This section searches 9 crystals that contain oxygen for a mean nearest-neighbour distance of 1.75 Å, with a tolerance of 0.02 Å. The mean nearest-neighbour distance is calculated for each candidate in turn, with PET-OMAD-S in UPET. Already available for all candidates is the mean atomic mass, listed here:

| candidate | structure | mean atomic mass (u) |
|---|---|---|
| Nb3WO8 | C2/m | 49.2 |
| TaNbV2O10 | P1 | 38.3 |
| NaTaO3 | P4/mbm | 50.4 |
| ZnCdSn2O6 | R3 | 51.1 |
| AlBO3 | R-3c | 17.2 |
| VGaO4 | Cmcm | 30.8 |
| SiO2 | Fd-3m | 20.0 |
| Si2As3PO14 | P1 | 26.8 |
| V2CuBiO7 | C2 | 44.2 |

The choice is guided by a trend seen in earlier results for crystals that contain oxygen: those with a higher mean atomic mass mostly show a larger mean nearest-neighbour distance. Starting with SiO2, the mean nearest-neighbour distance comes out at 1.61 Å. The result is below the target. The next candidate, VGaO4, has a higher mean atomic mass of 30.8 u and gives 1.75 Å. This meets the target: VGaO4 gives 1.75 Å. In all, two runs were needed.